From a set of 16 crystals that contain tungsten, a crystal with a transverse speed of sound of 1.86 km/s is sought, with a tolerance of 0.07 km/s. The transverse speed of sound is computed for one candidate at a time using SevenNet-l3i5 in SevenNet 0.13.0.

The following table lists the candidates and their known mean atomic mass.

| candidate | structure | mean atomic mass (u) |
|---|---|---|
| SrCaWMoO8 | I-4 | 44.6 |
| Co2WTeO8 | P2 | 46.4 |
| W2Mo5 | C2/m | 121.1 |
| GaW4Se8 | F-43m | 110.5 |
| TaGa6W | C2/m | 97.9 |
| FeNiW6 | Pm-3 | 152.2 |
| ZrWO4 | Pc | 56.5 |
| Nb5Ga2W | P-4m2 | 98.5 |
| ZrVWC2 | R3m | 70.0 |
| Zr4TaNbW2C8 | P-1 | 68.9 |
| ZrWMo2N4 | P-3m1 | 65.4 |
| NbW2C3 | Cm | 82.8 |
| TaWMo2As2P2 | Pmm2 | 96.1 |
| PtW3 | Cu3Au type | 186.7 |
| IrWO5 | Amm2 | 65.2 |
| TaWCN | Pmm2 | 97.7 |

Among crystals that contain tungsten, a higher mean atomic mass has mostly been found together with a lower transverse speed of sound in earlier results, and the search is directed accordingly.

ZrWO4 is taken as the first candidate. The calculated transverse speed of sound is 2.92 km/s.

Being above the target, this result points to a crystal with a higher mean atomic mass. GaW4Se8, whose mean atomic mass is 110.5 u, gives 1.86 km/s.

This crystal is therefore the one sought, and the search ends after two runs.